Target: a minimum direct gap of 4.30 eV (tolerance 0.01 eV) for LuYO3 (P3m1), to be reached by adjusting the strain along [0001] under uniaxial stress. Method PBEsol, code VASP. Only the settings 0, +0.8, +1.6 and +2.4 % are available for runs.

At 0 %, the result is 4.41 eV. Because the first run sat at the edge of the range and its value was too high, the search can only move in one direction. +0.8 % is next and yields 4.37 eV. A straight line through the last two runs reaches the target at about +2.20 %. The nearest available setting is +2.4 %, which gives 4.30 eV. This matches the target within tolerance. Three runs in total.